Among 11 crystals that contain carbon, we seek one with a density of 5.812 g/cm³ within 0.300 g/cm³. The calculations use PET-MAD-S 1.6 as implemented in UPET, one candidate at a time. The table below lists the known mean atomic mass of each candidate.

| candidate | structure | mean atomic mass (u) |
|---|---|---|
| GeSn3C2 | Cmc2_1 | 75.46 |
| Ti2W3CN4 | P3m1 | 71.53 |
| Hf3TiC4 | P4/mmm | 78.92 |
| TaSi3C4 | P3m1 | 39.16 |
| CO2 | Fd-3m | 14.67 |
| Ti2VCN2 | P3m1 | 31.12 |
| TaWC2 | R-3m | 97.20 |
| TaBiC2 | P3m1 | 103.49 |
| Ti4TaW3C4 | Cm | 81.00 |
| SrAu4TeC | R3m | 145.02 |
| Ta3V2C5 | C2/m | 70.48 |

Earlier results for crystals that contain carbon show that a higher mean atomic mass mostly goes with a higher density. This trend guides the choice of candidates.

Our first candidate, Ti2W3CN4, yields 11.837 g/cm³. This exceeds the target. The next candidate has a lower mean atomic mass. We choose CO2, with 14.67 u, which yields 2.326 g/cm³. By a linear estimate, the target corresponds to a mean atomic mass of about 35.51 u. TaSi3C4, at 39.16 u, is the nearest remaining choice. It yields 5.759 g/cm³. It matches 5.812 g/cm³ within the tolerance. The search ends after three runs.